Search over strain along [001] under uniaxial stress for a chosen transverse strain of Ti3Al2Ni3 (Pm)

I want the strain along [001] under uniaxial stress that brings the transverse strain of Ti3Al2Ni3 (Pm) to 0.40 %, within 0.06 %, and I find it through PBEsol calculations in the unnamed plane-wave code. Only the following settings can be used for a run: -2, -1, +1 and +2 %.

At +1 %, the first calculation yields −0.27 %.

The value so far is too low. Since a crystal that is stretched in one direction usually shrinks across it, I moved to −2 %, which gave 0.58 %.

A linear estimate from the last two runs puts the target near −1.4 %, so I run at −1 %, the closest setting available. It gives 0.28 %.

No setting meets the target. Settings −2 % and −1 % are neighbours, and 0.40 % falls between their results, yet both miss by more than the tolerance. I report −1 % as the closest, at 0.28 %, and note that linear interpolation puts the target near −1.4 %.

All runs described so far are summarized below, listed in the order they were made.

```json
[
  {"strain (%)": 1, "transverse strain (%)": -0.27},
  {"strain (%)": -2, "transverse strain (%)": 0.58},
  {"strain (%)": -1, "transverse strain (%)": 0.28}
]
```